## Locating the biaxial strain in the (110) plane at which ZrGeO4 (I-4m2) reaches a target band gap

Calculations with r2SCAN in GPAW 26.7.0 determine the biaxial strain in the (110) plane at which ZrGeO4 (I-4m2) has a band gap of 3.66 eV, to within 0.02 eV. The available settings are limited to -1.5, 0, +1.5 and +3 %.

At 0 % the result is 3.61 eV. Since the value is too low and a single run gives no direction, the next run is at +1.5 %. Result: 3.52 eV. By a linear estimate the target lies at about -0.8 %. The next run is at the nearest available setting, -1.5 %: 3.67 eV. The target was 3.66 eV. This result is within tolerance, and the search stops here.